For HfTa2V2C5 (Immm), we look for the biaxial strain in the (010) plane that brings the mean nearest-neighbour distance to 2.1338 Å, to within 0.0020 Å, using r2SCAN calculations in VASP 6.6.1. The available settings are limited to -1.6, -0.8, 0, +0.8 and +1.6 %.

First up is 0 %, giving 2.1448 Å.
-0.8 % comes next, because the value is too high and stretching a crystal usually moves its atoms apart. This run gives 2.1328 Å.
This result is within tolerance, and the search is done.